Calculations with PET-OMat-S in UPET 0.3.1 were used to determine at which biaxial strain in the (001) plane the density of CsNaCd8Bi6 (Pmmm) comes to 7.02 g/cm³, within 0.01 g/cm³. Runs are available at -0.75, 0, +0.75 and +1.5 % and at no other settings, which means the setting in question can only be one of these.

The first run, at 0 %, gives 7.12 g/cm³. It is known that stretching a crystal usually lowers its density. With the current value too high, this pointed the search toward +0.75 %, and the run there gave 7.07 g/cm³. From a straight line through the last two runs, the target should be reached at about +1.50 %. The next run is therefore made at +1.5 %, the nearest setting available, and gives 7.02 g/cm³. This lies within the tolerance, so the search ends here after three runs.